# Share of Cd replaced by Zn required for a chosen transverse speed of sound in Cd5HgS6 (Pm)

The aim is to find the share of Cd replaced by Zn at which Cd5HgS6 (Pm) has a transverse speed of sound of 2.07 km/s to within 0.03 km/s, using MACE-MPA-0+D3(BJ) in MACE 0.3.16. Only 20, 60, 80 and 100 % can be used as settings for the runs.

At 20 % the result is 1.71 km/s.

Starting from an extreme setting gave a value below the target. That leaves only the settings on one side, and 80 % comes next, at 2.16 km/s.

From the last two runs, a linear estimate gives roughly 68 %. The run at 60 %, the closest available, yields 2.06 km/s.

That falls within the tolerance, which ends the search after three runs.